Screening of crystals that contain oxygen for a target minimum direct gap

The task was to find which of 12 crystals that contain oxygen has a minimum direct gap of 9.3 eV, within 0.2 eV. The minimum direct gap was calculated for one candidate at a time with G0W0@PBE in VASP 6.6.1. Structural relaxation had been done separately, with LDA. The table below gives the known mean atomic mass for every candidate.

| candidate | mean atomic mass (u) |
|---|---|
| SiO2 (P3_221) | 20.03 |
| ZrTiO4 (Pc) | 33.85 |
| SrSc2TiO6 (R3) | 32.14 |
| ScGaIn2O6 (R3) | 44.03 |
| GeO2 (P3_221) | 34.88 |
| GaIn2BiO6 (R3) | 60.43 |
| HfTiO4 (I-4m2) | 48.39 |
| SnO2 (P3_221) | 50.24 |
| SiGeO4 (Pmn2_1) | 27.45 |
| YAl3O6 (R3) | 26.58 |
| Y2O3 (P-3m1) | 45.16 |
| Al3GaO6 (R3) | 24.67 |

The choice was guided by earlier results for crystals that contain oxygen, among which a higher mean atomic mass mostly went with a smaller minimum direct gap.

The first candidate was Y2O3, with a minimum direct gap of 6.3 eV.

The value was below the target. YAl3O6 followed, with a lower mean atomic mass of 26.58 u, and yielded 7.5 eV.

Too low. The next candidate, SiO2, had a lower mean atomic mass (20.03 u) and gave 9.3 eV.

The requirement was met, and no further crystals were examined.